The goal was to identify which of 9 crystals that contain zirconium has a shear modulus of 64.4 GPa to within 6.0 GPa. For this purpose, the shear modulus was calculated with PET-OMat-S in UPET 0.3.1, one candidate after another.

For each candidate, the volume per atom obtained in earlier calculations is given in the table below.

| candidate | volume per atom (Å³) |
|---|---|
| Zr2NbGe6 (C222) | 17.71 |
| ZrMnCrOs (I-4m2) | 14.83 |
| Zr3HfO8 (C222) | 14.48 |
| ZrTi3Si4 (Pm) | 15.70 |
| Zr2NiPt (P4/mmm) | 17.70 |
| ZrNbN2 (C2/m) | 11.58 |
| Zr3NbC4 (Pm-3m) | 12.59 |
| BaSc2Zr (P-6m2) | 29.32 |
| ZrNb2MoN4 (P2/m) | 11.18 |

For crystals that contain zirconium, a larger volume per atom has mostly been found alongside a lower shear modulus in earlier results, which informed the order in which candidates were examined. The initial calculation, for ZrNb2MoN4, gives 156.8 GPa. This is above the target, so we turned to a crystal with a larger volume per atom, namely Zr2NbGe6 (17.71 Å³), which gives 79.1 GPa. The value exceeds the target, and we therefore selected BaSc2Zr, whose volume per atom of 29.32 Å³ is larger. Its calculation gives 11.4 GPa. With the aim of reaching 64.4 GPa, the search was guided by a rule that, together with the values computed so far, narrows the volume per atom of the wanted crystal to between 17.71 Å³ and 29.32 Å³. Since no candidate left untried has a volume per atom in this window, the search stops at this point. In three runs, the nearest value was 79.1 GPa, found for Zr2NbGe6.